Let me now determine at which biaxial strain in the (010) plane the volume per atom of CrO3 (Ama2) equals 14.81 Å³ to within 0.02 Å³. I calculate it with PBE+D3(BJ), running GPAW 26.7.0. I can only run the calculation at -0.8, 0, +0.8 and +1.6 %, so I will restrict the search to these settings.

My first calculation is at 0 %. It gives 14.58 Å³.

The value so far is too low. Since stretching a crystal usually gives it more volume, I move to +1.6 %, which gives 14.81 Å³. This is close enough to the target of 14.81 Å³, and the search ends after two runs.